The task is to find, among 10 crystals that contain zirconium, a crystal whose bulk modulus is 160.8 GPa. A deviation of 5.0 GPa is allowed. The calculations use PBEsol in the unnamed plane-wave code, one crystal after another.

The table lists the mean nearest-neighbour distance for each candidate. These values come from earlier calculations.

| candidate | mean nearest-neighbour distance (Å) |
|---|---|
| Zr2RuN3 (P-3m1) | 2.1962 |
| ZrHfTi4N6 (C2/m) | 2.1410 |
| ZrTa3C4 (Pmmm) | 2.2262 |
| Sc2Zr2O7 (Fd-3m) | 2.0971 |
| ZrInN2 (P4/mmm) | 2.2990 |
| ZrTaNbRu3 (P4mm) | 2.7074 |
| ZrAlWC (P-6m2) | 2.3461 |
| ZrPtGe2 (P4/nmm) | 2.6905 |
| Zr3NbC2N2 (R-3m) | 2.2647 |
| ZrNi2Sn (P6_3/mmc) | 2.5968 |

What do earlier results tell us? For crystals that contain zirconium, the bulk modulus is mostly lower when the mean nearest-neighbour distance is larger. We pick candidates with this in mind.

1. The search begins with ZrPtGe2, which gives 143.5 GPa.
2. The result lies below the target. So we turn to ZrNi2Sn, which has a smaller mean nearest-neighbour distance of 2.5968 Å. Its value is 162.1 GPa.

So this is the crystal we wanted. The search took two runs.